# Selecting from crystals of space group I-4m2 by formation energy

Among 12 crystals of space group I-4m2, we looked for a formation energy of -2.5334 eV/atom, within 0.0900 eV/atom. The formation energy was computed with r2SCAN in the unnamed code for one candidate at a time. Earlier calculations give the mean nearest-neighbour distance of every candidate. These values are listed below.

```
candidate	mean nearest-neighbour distance (Å)
TiWO4	1.952
MgZn4Te5	2.667
RbNaCuBr4	2.648
Ga3In2P5	2.412
TiGeO4	1.894
NiPtSi	2.380
CsRbCuBr4	2.747
Zn5TeS4	2.377
CaCoNiSn2	2.683
InNiAu2	2.842
ZrHfTi2O8	1.850
Sc2GeTe4	2.906
```

We guided the choice by a trend seen in earlier results for crystals of space group I-4m2. Those with a larger mean nearest-neighbour distance mostly show a higher formation energy.

We began with ZrHfTi2O8, which gives -3.4515 eV/atom. To raise the result, we chose Zn5TeS4, whose mean nearest-neighbour distance is larger (2.377 Å). This gives -0.8708 eV/atom. The linear estimate for the mean nearest-neighbour distance is 2.037 Å. Among those left, TiWO4 is closest, at 1.952 Å. Its value is -2.5692 eV/atom. This is the crystal that was sought.